We searched 11 crystals of space group P-4m2 for one with a basal-plane lattice thermal conductivity at 300 K of 52.5 W/(m K), to within 2.0 W/(m K). Candidates were calculated one after the other with PBEsol in Quantum ESPRESSO 7.5.

For each candidate, the Debye temperature is already known from earlier calculations, as listed below.

```
candidate  elastic Debye temperature (K)
Al2SbP                             365.7
AlInP2                             375.0
GaBP2                              617.8
Zn2TeS                             269.9
Al2AsP                             443.9
ScInN2                             394.5
Cd2SeS                             197.8
MgCdTe2                            168.2
Cd2TeSe                            168.8
ZnCdSe2                            220.2
YInN2                              315.3
```

In earlier results for crystals of space group P-4m2, the Debye temperature and the basal-plane lattice thermal conductivity at 300 K mostly rise together, so that a higher Debye temperature goes with a higher basal-plane lattice thermal conductivity at 300 K. We use this to pick candidates.

The first candidate is GaBP2, whose basal-plane lattice thermal conductivity at 300 K comes out as 88.0 W/(m K). Too high a value calls for a lower Debye temperature. The next candidate is Al2AsP, at 443.9 K, and it gives 53.8 W/(m K). This crystal satisfies the target of 52.5 W/(m K), which ends the search.